# Sr2ZrPbO6 (Fm-3m): minimum direct gap against pressure

Task: find the pressure at which the minimum direct gap of Sr2ZrPbO6 (Fm-3m) reaches 2.94 eV, within 0.03 eV. Calculations with WC in FLEUR. Before the runs, all structures had been relaxed with r2SCAN. Runs are available only at 0, 2.5, 5 and 7.5 GPa.

Run 1, at 0 GPa: 2.71 eV.

Result of the first run is below the target. That run already sat at the limit of the range, so the search can only move one way. 2.5 GPa gives 2.88 eV.

The last step helped but did not reach the target, so 5 GPa is next. It gives 3.04 eV.

Neither 2.5 GPa nor 5 GPa gives a value within tolerance, although the target of 2.94 eV lies between the two results and no setting exists between them. 2.5 GPa is nearer, at 2.88 eV. Interpolated setting for the target: about 3.4 GPa.